Choosing from crystals of 5 elements on the basis of volume per atom

The task is to find, among 9 crystals of 5 elements, one with a volume per atom of 11.434 Å³ to within 0.600 Å³. Candidates are calculated one by one with r2SCAN in the unnamed plane-wave code. The known mean atomic masses of the candidates are as follows.

\begin{tabular}{lrr}
\hline
candidate & structure & mean atomic mass (u) \\
\hline
Zn3Ga3Sb2AsS3 & Cm & 68.3 \\
Si2Ge3SnPbC & Pm & 76.5 \\
Y4Cu4SeS3O4 & I4mm & 53.1 \\
BaCaAlRuO6 & F-43m & 40.1 \\
Nb3Ni3Si2GeSn & Pm & 70.2 \\
Zn2CdHg3Se3S3 & P31m & 98.2 \\
Mg2Cd2HgTe3Se2 & C2 & 101.5 \\
Ga2CuAgTe2Se2 & C2 & 90.5 \\
LaScAlGaO6 & R3 & 37.7 \\
\hline
\end{tabular}

For crystals of 5 elements, earlier calculations indicate that the volume per atom is mostly larger where the mean atomic mass is higher. The selection of candidates follows this trend. The first calculation, for Nb3Ni3Si2GeSn, yields 15.624 Å³. The result exceeds the target. The next candidate is therefore Y4Cu4SeS3O4, whose mean atomic mass is lower at 53.1 u, and it yields 15.461 Å³. The value lies above the target, so BaCaAlRuO6, whose mean atomic mass of 40.1 u is lower, is calculated next, giving 11.628 Å³. That result is within the tolerance, and this crystal is therefore the one sought.